# Tuning the mean nearest-neighbour distance of Ta3WC2N2 (Cm) through the biaxial strain in the (100) plane

The question was at which biaxial strain in the (100) plane the mean nearest-neighbour distance of Ta3WC2N2 (Cm) reached 2.1997 Å, within 0.0020 Å. We answered it with PBEsol calculations in CP2K. Runs were possible only at -2.4, -1.2, 0, +1.2 and +2.4 %.

A first run at 0 % came out at 2.1950 Å. We had a value that was too low. The physics was clear: stretching a crystal usually moves its atoms apart. So +2.4 % came next. Its result was 2.2194 Å. The target lay between the results at 0 % and +2.4 %. So we tried +1.2 %, between them. It gave 2.2071 Å. Results for the neighbouring settings 0 % and +1.2 % bracketed the target of 2.1997 Å. Neither was close enough. The best was 0 %, with 2.1950 Å. A straight line between the two results hit the target at about +0.5 %. No setting was found.